### The Debye temperature of crystals of space group Pmm2: a screening

Which of 12 crystals of space group Pmm2 has a Debye temperature of 729.79 K, within 20.00 K? We calculate the Debye temperature with MACE-MPA-0 in MACE, one candidate at a time. For every candidate, we already know the mean atomic mass, listed here:

| candidate | mean atomic mass (u) |
|---|---|
| TaCo8NiMo2 | 75 |
| Al2Ni6BiSb | 74 |
| TaWCN | 98 |
| Al2GaIn3Sb3As3 | 88 |
| MnFe2Ni7Pd2 | 66 |
| TiSi2Ge4SnO16 | 32 |
| TaNbP2 | 84 |
| Hf2SeN | 112 |
| Cu6Ag6Sn3Sb | 94 |
| MgZn3Se4 | 67 |
| PdPtS2 | 91 |
| TaNbC2 | 74 |

Earlier results for crystals of space group Pmm2 guide the search. In these crystals, the Debye temperature is mostly lower when the mean atomic mass is higher.

For Cu6Ag6Sn3Sb, the first candidate, the calculated Debye temperature is 185.00 K.

The result lies below the target. We therefore turn to TiSi2Ge4SnO16, whose mean atomic mass of 32 u is lower, and obtain 757.49 K.

This is too high, so the next candidate has a higher mean atomic mass: MnFe2Ni7Pd2, with 66 u. It gives 455.47 K.

The search ends here without a match. The results so far, together with the rule that guides the search, place the wanted crystal at a mean atomic mass between 32 u and 66 u, but none of the untried candidates falls in that range. The closest result is that of TiSi2Ge4SnO16, at 757.49 K.